### Looking through crystals of space group Fm-3m for a given elastic constant C44

Among 12 crystals of space group Fm-3m, which one reaches an elastic constant C44 of 51 GPa within 3 GPa? The elastic constant C44 is calculated for a single candidate at a time, using EAM in LAMMPS.

Earlier calculations provide the mean nearest-neighbour distance of every candidate. We collect them in the following table.

| candidate | mean nearest-neighbour distance (Å) |
|---|---|
| Au7Pd | 2.868 |
| CoCu3 | 2.512 |
| CuPt7 | 2.736 |
| FeNi7 | 2.494 |
| Cu7Au | 2.605 |
| Pd7W | 2.782 |
| NiW3 | 2.697 |
| FeAg3 | 2.749 |
| AgMo3 | 2.770 |
| Al7Ag | 2.866 |
| Mg7Zr | 3.140 |
| CuAu7 | 2.850 |

Within crystals of space group Fm-3m, earlier results show the mean nearest-neighbour distances and elastic constants C44 mostly moving in opposite directions, with a larger mean nearest-neighbour distance usually meaning a lower elastic constant C44. This is what guides our choice.

The first candidate is CuPt7, and its elastic constant C44 comes out as 95 GPa. That is too high, so next comes a crystal with a larger mean nearest-neighbour distance: Au7Pd, whose mean nearest-neighbour distance is 2.868 Å. It gives 46 GPa. The straight line through the last two results meets the target at a mean nearest-neighbour distance of about 2.855 Å, so CuAu7, with 2.850 Å, comes next. It gives 50 GPa. With 50 GPa, CuAu7 meets the target of 51 GPa, and the search ends after three runs.